### Searching among crystals that contain iodine for a given band gap

One at a time, candidates from 10 crystals that contain iodine are calculated with PBE+D3(BJ) in GPAW 26.7.0, until one shows a band gap of 1.1 eV within 0.1 eV. The table below lists the volume per atom of every candidate, taken from earlier calculations.

<table>
<tr><th>candidate</th><th>volume per atom (Å³)</th></tr>
<tr><td>GaInBiI (P6_3mc)</td><td>35.9</td></tr>
<tr><td>ScNbP2I2 (Pm)</td><td>26.8</td></tr>
<tr><td>Bi3SbI12 (R3)</td><td>41.8</td></tr>
<tr><td>LaYC2I2 (Cm)</td><td>25.7</td></tr>
<tr><td>HgI2 (P4_2/nmc)</td><td>40.4</td></tr>
<tr><td>ZnPbI4 (P3m1)</td><td>36.0</td></tr>
<tr><td>WMoI2N2 (P-6m2)</td><td>16.0</td></tr>
<tr><td>PtPI (P3m1)</td><td>21.2</td></tr>
<tr><td>Hg2AsI (R3m)</td><td>34.0</td></tr>
<tr><td>HfTiI8 (P2)</td><td>38.1</td></tr>
</table>

For crystals that contain iodine, earlier results suggest that the band gap is mostly larger where the volume per atom is larger. The choice of candidates follows this trend.

The search starts with ScNbP2I2, whose band gap comes out as 0.6 eV. The value falls short of the target. Next is Hg2AsI, which has a larger volume per atom (34.0 Å³), and it gives 0.0 eV. This step, to Hg2AsI, went against the rule of thumb and away from the target. The volume per atom is therefore not everything, and the search continues. To bring the value up, a crystal with a larger volume per atom is chosen: Bi3SbI12, at 41.8 Å³. It gives 2.2 eV. By a linear estimate from the last two results, the target lies near a volume per atom of 37.9 Å³. The closest remaining candidate is HfTiI8 (38.1 Å³), which gives 1.0 eV. With this result the target is met, and the search among the crystals is complete.